The question is this. Which of 11 crystals that contain aluminium has a band gap of 4.6 eV, within 0.2 eV? The band gap is calculated for one candidate at a time, with SCAN in VASP. A prior relaxation with PBEsol provided the crystal structures.

The table gives the mean atomic mass of each candidate. These values are known in advance.

\begin{tabular}{lrr}
\hline
candidate & structure & mean atomic mass (u) \\
\hline
AlBiO3 & Cm & 57 \\
AlBN2 & Pmc2\_1 & 16 \\
AlCuO2 & P6\_3/mmc & 31 \\
YScAlN3 & Imm2 & 34 \\
Ba2TaAlO6 & Fm-3m & 58 \\
Al2Ga5As6P & R3m & 63 \\
Al4Ga2As5N & P3m1 & 53 \\
Al4C3 & R-3m & 21 \\
ZnAl2Pt & P-3m1 & 79 \\
GaAlSb2 & R3m & 85 \\
CaZrAl2O6 & R32 & 28 \\
\hline
\end{tabular}

Earlier results suggest a rule that holds for crystals that contain aluminium. Where the mean atomic mass is higher, the band gap is mostly smaller. We follow this rule in choosing candidates.

The starting candidate is AlBiO3. The value obtained is 2.1 eV. The value is too low. A lower mean atomic mass is called for, so Al4C3 comes next (21 u). The result is 1.6 eV. Against expectation, Al4C3 moved away from the target. The mean atomic mass is a useful guide, but not a complete one. We proceed. As the value falls short of the target, the next candidate is chosen with a lower mean atomic mass. This is AlBN2 (16 u), which yields 4.6 eV. The search is complete after three runs. This is the crystal sought.